## Identifying crystals that contain zinc with a target effective hole mass

The aim is to identify, from 11 crystals that contain zinc, a crystal whose effective hole mass equals 0.379 mₑ with a tolerance of 0.060 mₑ. Candidates are calculated one after another with PBEsol in GPAW 26.7.0.

The table below gives the band gap of each candidate, taken from previous calculations.

```
candidate	structure	band gap (eV)
MgZn2CdSeS3	Cm	1.6
MgZn2CdSe3S	Cm	1.3
Zn2BeHg3S6	Cm	0.5
MgZnGe2O4	Pm	1.7
ZnCdC2O6	R-3	3.3
Zn4Te2SeS	C2	0.9
Zn6Be2TeSeS6	Pm	1.0
CaZn2P2	P-3m1	0.7
MgZnCd2Te3S	P1	1.1
CaZn3SeS3	P3m1	1.7
Zn3Se2S	P3m1	1.3
```

For crystals that contain zinc, earlier data suggest that the effective hole mass is mostly larger where the band gap is larger, which is used to direct the search.

MgZnCd2Te3S is calculated first and gives 0.239 mₑ.

Since the result lies below the target, the next candidate should have a larger band gap. The choice is MgZn2CdSe3S (1.3 eV), giving 0.313 mₑ.

A linear estimate from the last two results suggests that the target corresponds to a band gap near 1.5 eV. The nearest remaining candidate is MgZn2CdSeS3, with 1.6 eV, which yields 0.387 mₑ.

The result for MgZn2CdSeS3, 0.387 mₑ, meets the target, completing the search after three runs.